# Search for a target lattice parameter a among crystals of the Cu3Au type

This record addresses the following question: which of 11 crystals of the Cu3Au type has a lattice parameter a of 3.9534 Å, within 0.0400 Å? The lattice parameter a is calculated for one candidate at a time with RPBE in GPAW. The mean atomic mass, known for all candidates, is given in the table below.

| candidate | mean atomic mass (u) |
|---|---|
| LaIn3 | 120.8 |
| ScPd3 | 91.1 |
| LaPb3 | 190.1 |
| LaSn3 | 123.8 |
| Pd3Sn | 109.5 |
| LaPd3 | 114.5 |
| HfRh3 | 121.8 |
| VPd3 | 92.6 |
| AuPd3 | 129.1 |
| LaBi3 | 191.5 |
| Fe3Pt | 90.7 |

Earlier results for crystals of the Cu3Au type show that those with a higher mean atomic mass mostly have a larger lattice parameter a. This guides the choice of the next candidate.

For LaBi3, the first crystal calculated, the lattice parameter a is 5.0720 Å. To bring the result down, a crystal with a lower mean atomic mass is chosen, namely Pd3Sn at 109.5 u, and it yields 4.0736 Å. The straight line through the two most recent results reaches the target at a mean atomic mass of about 99.6 u. VPd3, whose mean atomic mass of 92.6 u is nearest, yields 3.9309 Å. This crystal is the one that was sought, and the search ends here.